### Screening crystals that contain magnesium for a required band gap

Target: a band gap of 2.20 eV, within 0.20 eV. Candidates: 12 crystals that contain magnesium. Method: r2SCAN+D3(BJ) in VASP 6.6.1, one crystal per run. Before these calculations, all structures had been relaxed with PBE. The table below gives the known mean atomic mass of each candidate.

```
candidate    structure  mean atomic mass (u)
Mg2Cd2HgTe5       P3m1                   111
Mg5ZnO6           C2/m                    24
MgO           P6_3/mmc                    20
Mg2SiGeO6           R3                    25
MgCdGe2O6           R3                    38
BaMgBi2Sb2          Cm                   137
MgZn4S5            R3m                    45
MgSiO3            C2/m                    20
Mg2CdAs2         P-4m2                    62
MgTe          wurtzite                    76
Li2Mg3As2Se     P4/mmm                    39
MgZnCdS3          P3m1                    50
```

Earlier results for crystals that contain magnesium show that those with a higher mean atomic mass mostly have a smaller band gap. We use this to guide the choice of the next candidate.

1. The calculation for MgO, our first candidate, returns 3.92 eV.
2. That is above the target, so the next candidate should have a higher mean atomic mass: MgZn4S5, whose mean atomic mass is 45 u. It gives 2.69 eV.
3. The last two results, joined by a straight line, indicate a mean atomic mass of about 55 u. The next candidate is therefore MgZnCdS3, whose mean atomic mass of 50 u is closest, and the calculation gives 2.10 eV.

This crystal meets the target of 2.20 eV within the tolerance, so it is the one we were looking for, found after three runs.